Among 12 crystals that contain tellurium, one with a band gap of 3.001 eV, within 0.100 eV, is sought. Candidates are calculated one at a time with HSE06+D3(BJ) in VASP. Relaxation of the structures was done separately, with PBEsol.

The table lists the known mean atomic mass of every candidate.

```
candidate         mean atomic mass (u)
Hg3Te2S (P3m1)                     148
Cd4Te3Se (P3m1)                    114
ZnTe (NiAs type)                    96
AlGaCdTe4 (I-4)                    103
AlInCu2Te4 (I-4)                    97
Mg3Te2Se (Imm2)                     68
AlGaHgTe4 (I-4)                    115
ZnCdTeSe (P3m1)                     96
ZnBeTeSe (P3m1)                     70
Mg2TeSe (Pmn2_1)                    64
Mg2TeS (P3m1)                       52
Zn2TeSe (Pmn2_1)                    84
```

The choice is guided by earlier results for crystals that contain tellurium: where the mean atomic mass is higher, values of band gap are mostly lower. Calculated first, Cd4Te3Se gives 1.256 eV. Too low. Moving to a lower mean atomic mass, the next candidate is Mg3Te2Se (68 u), which yields 3.003 eV. Being close enough to 3.001 eV, this crystal ends the search.